Goal: find a crystal among 10 crystals of four elements with a refractive index of 2.13 ± 0.02. Each candidate gets its own r2SCAN run in the unnamed plane-wave code.

From earlier calculations, the minimum direct gap of each candidate is already known:

| candidate | minimum direct gap (eV) |
|---|---|
| Sc2NbSbO8 (Cm) | 4.161 |
| Be2GaCuS4 (I-42m) | 2.800 |
| CsRbPb2Br6 (Pmn2_1) | 3.360 |
| Ba2TaAlO6 (Fm-3m) | 4.137 |
| BaNa2SiSe4 (I-42m) | 2.669 |
| SrCaTi2O6 (I-42m) | 2.602 |
| Mg2PbTe2Se (Cm) | 1.814 |
| Ga2TeSeS (Cc) | 2.355 |
| CsKNb2O6 (R3m) | 3.265 |
| SiGeN2O (P2_1) | 4.483 |

Past results on crystals of four elements point one way. A larger minimum direct gap usually comes with a lower refractive index, and that helps decide what to try.

First candidate: Mg2PbTe2Se. Its refractive index comes out at 2.51.

Too high. Going to a larger minimum direct gap, I picked CsKNb2O6 (3.265 eV), which gives 2.14.

This crystal fits the target of 2.13. The search ends here.